Finding a crystal with a chosen ionisation energy among films with (100) faces

We look for a crystal among 12 films with (100) faces whose ionisation energy is 5.169 eV, to within 0.100 eV. Each candidate is calculated in turn with PBEsol, using GPAW 26.7.0. The following table lists the band gap of each candidate, taken from earlier calculations.

| candidate | crystal structure | film | band gap (eV) |
|---|---|---|---|
| In3Sb2As(100) | I-4m2 | 9.1 Å | 0.61 |
| Al2InAs3(100) | I-4m2 | 8.2 Å | 0.97 |
| Al6SbAs2P3(100) | C2 | 12.0 Å | 0.80 |
| ZnCd2Te3(100) | I-4m2 | 4.5 Å | 1.98 |
| MgSiO3(100) | C2/m | 20.7 Å | 3.33 |
| ZrTiO4(100) | C2/m | 18.2 Å | 3.32 |
| AlIn2As3(100) | I-4m2 | 8.4 Å | 0.98 |
| K3AuGe4(100) | Pmmn | 6.6 Å | 0.80 |
| NaZnSb(100) | P4/nmm | 8.8 Å | 0.17 |
| InAlN2(100) | Pna2_1 | 8.6 Å | 1.06 |
| YSc2InN4(100) | I4/mmm | 9.3 Å | 0.93 |
| Hf2SO3(100) | – | 10 Å, S at the surface | 1.47 |

The choice of candidates is guided by earlier results for films with (100) faces, in which a larger band gap mostly came with a higher ionisation energy. For YSc2InN4(100), the first crystal calculated, the result is 3.746 eV. Since the value is too low, the next candidate is ZnCd2Te3(100), with a larger band gap of 1.98 eV. Its result is 5.302 eV. That is above the target, so we choose Hf2SO3(100), whose band gap of 1.47 eV is smaller. It gives 6.570 eV. The step to Hf2SO3(100) increased the distance to the target. Clearly the band gap does not account for everything, so we continue. To bring the value down, we go to a smaller band gap. The candidate Al2InAs3(100), at 0.97 eV, gives 5.169 eV. The search is complete after four runs, with this crystal as the result.